The task is to find which of 15 crystals of space group P3m1 comes to a longitudinal speed of sound of 3.098 km/s, allowing 0.200 km/s. The candidates are calculated with PBEsol in the unnamed code, one at a time.

The mean atomic mass of each candidate is already known and is listed in the table below.

| candidate | mean atomic mass (u) |
|---|---|
| AlNiRu | 62.2 |
| ScGa5N6 | 39.8 |
| In3AsPN | 77.4 |
| Ta2VWC2 | 103.5 |
| Zn3TeS2 | 64.6 |
| VMoSi2C4 | 31.4 |
| ZnCdSe2 | 83.9 |
| HfCuN2 | 67.5 |
| AlNiCu | 49.7 |
| Al2RhIr | 87.3 |
| MgZn3Te2Se2 | 79.2 |
| Nb3VCN3 | 48.0 |
| Mg3Hg3Te4Se2 | 111.9 |
| Cd4Te2SeS | 102.0 |
| GaB2SbP2 | 45.8 |

Among crystals of space group P3m1, the longitudinal speed of sound has mostly been found to decrease as the mean atomic mass becomes higher in earlier results, so this helped decide which candidate to try next. Starting with Al2RhIr, the longitudinal speed of sound comes out as 5.095 km/s. The result lies above the target, so Mg3Hg3Te4Se2 is tried next, as its mean atomic mass is higher (111.9 u). It gives 3.160 km/s. This matches the target of 3.098 km/s within the tolerance, so the search among the crystals ends here.